Finding the biaxial strain in the (0001) plane at which GaN (wurtzite) reaches a target volume per atom

We want the biaxial strain in the (0001) plane at which GaN (wurtzite) has a volume per atom of 11.43 Å³. A tolerance of 0.01 Å³ is allowed. The runs use PBEsol+D3(BJ) in SIESTA. Only -0.5, 0, +0.5 and +1 % can be used as settings.

Starting at 0 % gives 11.35 Å³.

We try +1 % next, because the value is too low and stretching a crystal usually gives it more volume. The run gives 11.52 Å³.

From the last two runs, a linear estimate gives about +0.47 %. The closest setting we can use is +0.5 %. This gives 11.43 Å³.

The tolerance is met, and no further run is needed.